We want to find the biaxial strain in the (001) plane at which Si (diamond) has a density of 2.321 g/cm³, within 0.005 g/cm³. To find it, we use calculations with MS2, carried out in GPAW. Calculations are available only at the following settings: -3, -2, -1 and 0 %.

The first run, at −1 %, gives 2.350 g/cm³.

The value so far is too high. Since stretching a crystal usually lowers its density, the next setting should lie on the side this indicates, so we try 0 %. It gives 2.321 g/cm³.

This is within the tolerance of the target, so the search ends here.